# A screen of crystals that contain tin for a chosen formation energy

Using SevenNet-l3i5 in SevenNet 0.13.0, we calculate the formation energy of 12 crystals that contain tin one by one until a value of -2.172 eV/atom, within 0.100 eV/atom, is found. As a starting point, the table below gives the mean nearest-neighbour distance of each candidate, taken from earlier calculations.

```
candidate      structure  mean nearest-neighbour distance (Å)
TiSnPb2O6           P4mm                               2.0734
CdSnO3               R32                               2.1409
TaAlSn2O6         P4/mmm                               2.0901
Co3Cu3Sn2           R-3m                               2.5474
Si2SnPbC2           P3m1                               2.1379
Si2Sn               Imm2                               2.4690
KSn2BiO6            Amm2                               2.1548
ZrHf2Si4SnO16       Immm                               1.8596
Ca6SiSnO2          Fm-3m                               2.5911
TiSnPb2O6         P4/mmm                               2.1561
Ca2ZrSnO6             Pm                               2.1112
HfSiSn2O8           Pmmm                               1.9783
```

Earlier results for crystals that contain tin show a tendency for the formation energy to be higher when the mean nearest-neighbour distance is larger. This is used to guide the selection. A first calculation for Co3Cu3Sn2 yields 0.059 eV/atom. Since the result is too high, the next candidate should have a smaller mean nearest-neighbour distance. We choose TiSnPb2O6 (P4mm), with 2.0734 Å, and obtain -1.845 eV/atom. From the last two results, a linear estimate suggests a mean nearest-neighbour distance of about 1.9920 Å. We therefore calculate HfSiSn2O8, whose mean nearest-neighbour distance of 1.9783 Å is the closest left, and obtain -2.199 eV/atom. This crystal matches the target of -2.172 eV/atom within the tolerance and is the one that was looked for.